For TaPtIrW (Pmm2), which pressure brings the volume per atom to 15.443 Å³, within 0.030 Å³? Each trial is a SevenNet-0 calculation in SevenNet 0.13.0. The available settings are 0, 4, 8 and 12 GPa. There are no runs at any other setting.

We start at 12 GPa. That gives 15.273 Å³. The value so far is too low. Since pressure lowers the volume per atom, the next setting to try is 8 GPa, on the side that this points to. It gives 15.461 Å³. This lies within the tolerance of the target, and the search is done.